For LaZn (CsCl type), the pressure is sought at which the longitudinal speed of sound equals 3.75 km/s within 0.01 km/s. The search uses PBEsol as implemented in VASP. Only the settings 0, 2, 4 and 6 GPa are available for these runs.

Run one is made at 0 GPa and gives 3.63 km/s. Next is 2 GPa, which gives 3.74 km/s. It was chosen because the first run, at an extreme of the range, gave a value below the target, so only one side of the range was left to search. With this the target of 3.75 km/s is met to within tolerance, and no further runs are needed.